Picking a crystal from the crystals that contain magnesium by its band gap

Target: a band gap of 1.051 eV, within 0.090 eV, among 9 crystals that contain magnesium. Calculations are PBE in GPAW, one candidate per run. The mean atomic mass is already known for every candidate and is listed below.

```json
[
  {"candidate": "MgAuSn", "structure": "half-Heusler", "mean atomic mass (u)": 113},
  {"candidate": "MgRuSb2", "structure": "R3m", "mean atomic mass (u)": 92},
  {"candidate": "MgGeO3", "structure": "R-3", "mean atomic mass (u)": 29},
  {"candidate": "MgAu2SnS4", "structure": "I-4", "mean atomic mass (u)": 83},
  {"candidate": "MgGeN2", "structure": "P2_1/c", "mean atomic mass (u)": 31},
  {"candidate": "MgGe2PbN4", "structure": "Cm", "mean atomic mass (u)": 54},
  {"candidate": "Mg4Te2SeS", "structure": "P4mm", "mean atomic mass (u)": 58},
  {"candidate": "Mg4Hf2SiSnN8", "structure": "P1", "mean atomic mass (u)": 45},
  {"candidate": "MgNiO2", "structure": "P3m1", "mean atomic mass (u)": 29}
]
```

Earlier results for crystals that contain magnesium show that those with a higher mean atomic mass mostly have a smaller band gap. I use this to choose the next candidate.

Starting with MgRuSb2, I get a band gap of 0.000 eV. To bring the value up I chose Mg4Te2SeS, whose mean atomic mass of 58 u is lower. Its result is 0.992 eV. The result for Mg4Te2SeS, 0.992 eV, is close enough to 1.051 eV. That took two runs.